Among 14 crystals that contain bismuth, which one has a formation energy of −0.416 eV/atom (within 0.040 eV/atom)? We compute candidates singly with r2SCAN+D3(BJ) in VASP 6.6.1. The table below lists the known mean atomic mass of each candidate.

| candidate | structure | mean atomic mass (u) |
|---|---|---|
| SiGeBi2Te6 | P31m | 128 |
| CuBiTeCl2 | Cmcm | 94 |
| LiBiSCl2 | Cmcm | 64 |
| In2Bi2Te5S | Pm | 132 |
| Bi8S9 | R-3m | 115 |
| BiSe | P-3m1 | 144 |
| BiSbTe2Se | Pm | 133 |
| Bi2Sb2Te5Se | Pm | 138 |
| Cd3Bi2S2Cl8 | C2/m | 74 |
| Bi4SeS3Cl4 | Pm | 96 |
| Zn3Bi2S2Cl8 | C2/m | 64 |
| Bi2S3 | C2/m | 103 |
| Ba3BiN | P6_3/mmc | 127 |
| Li2Bi2SO3 | Imm2 | 64 |

Earlier results on crystals that contain bismuth guide the search. In that group, crystals whose mean atomic mass is higher mostly have a higher formation energy.

1. A first calculation for Bi4SeS3Cl4 yields −0.825 eV/atom.
2. The result falls short of the target. Next comes SiGeBi2Te6, whose mean atomic mass is higher at 128 u, and it yields −0.202 eV/atom.
3. A straight line through the last two results places the target at a mean atomic mass of about 117 u. Among the remaining candidates, Bi8S9 comes nearest, with 115 u, and gives −0.408 eV/atom.

This meets the target −0.416 eV/atom, so this crystal is the one we look for. The search ends after three runs.